PbClF (P4/nmm): finding the biaxial strain in the (001) plane that gives a target band gap

This study searches for the biaxial strain in the (001) plane that brings the band gap of PbClF (P4/nmm) to 3.375 eV, to within 0.005 eV, using PBE calculations in Elk. The calculations start from structures that had previously been relaxed with PBEsol. Runs can be performed at -2.25, -1.5, -0.75 and 0 %, and at no settings in between.

Starting from 0 %, the first result is 3.484 eV.

The opening run sat at one end of the available settings, and the value it produced was too high. The remaining candidates all lie on one side, so −0.75 % comes next. Its result is 3.447 eV.

According to a straight line through the previous two runs, the target lies at about −2.21 %. At −2.25 %, the setting closest to this, the calculation gives 3.376 eV.

That value is close enough to the target of 3.375 eV, and no further runs are needed.

For reference, the runs described so far are listed below in the order of calculation.

```
strain (%),band gap (eV)
0,3.484
-0.75,3.447
-2.25,3.376
```